# Selecting a crystal with a target Young's modulus from crystals that contain carbon

Among 13 crystals that contain carbon, the aim was to find one with a Young's modulus of 421 GPa within 10 GPa. The Young's modulus was calculated for one candidate at a time with PET-MAD-S 1.6 in UPET 0.3.1.

The table below gives the formation energy for each candidate, as obtained in previous calculations.

| candidate | structure | formation energy (eV/atom) |
|---|---|---|
| VMoC2 | P4/mmm | −0.231 |
| ZrHf4C5 | Immm | −1.110 |
| Si9Ge2PbC12 | P3m1 | −0.002 |
| TiNb4C2N3 | R-3m | −1.056 |
| RbC8 | P6/mmm | −0.141 |
| Nb6Si2CN3 | Amm2 | −0.555 |
| ZrC | rock salt | −1.053 |
| Hf4C3N | Pm-3m | −1.379 |
| TiRuC | P-62m | −0.396 |
| HfTi5CN5 | Cm | −1.846 |
| HfTiAsC | P3m1 | −0.904 |
| SrTa2NbC6 | Cm | −0.036 |
| Nb3CN2 | P-3m1 | −1.001 |

Earlier results for crystals that contain carbon showed that those with a higher formation energy mostly had a lower Young's modulus. This guided the choice of candidates.

1. Starting with SrTa2NbC6, we obtained 142 GPa.
2. Since the value fell short of the target, the next candidate had a lower formation energy. This was Hf4C3N (−1.379 eV/atom), which gave 420 GPa.

The target was reached with Hf4C3N, which gave 420 GPa after two runs in total.